Worked exercise: using LDA in Quantum ESPRESSO, determine the biaxial strain in the (001) plane for which the static permittivity of AgCl (rock salt) equals 13.2 to within 0.1. Only the settings -1, 0, +1 and +2 % can be computed. Intermediate values are not available.

We begin at 0 % and obtain 11.5. The result falls short of the target, and one run gives no sense of direction, so the next trial is at -1 %. It returns 11.4. This was a step in the wrong direction. A run at +2 %, on the other side, returns 13.2. We are within the tolerance, so the search is complete.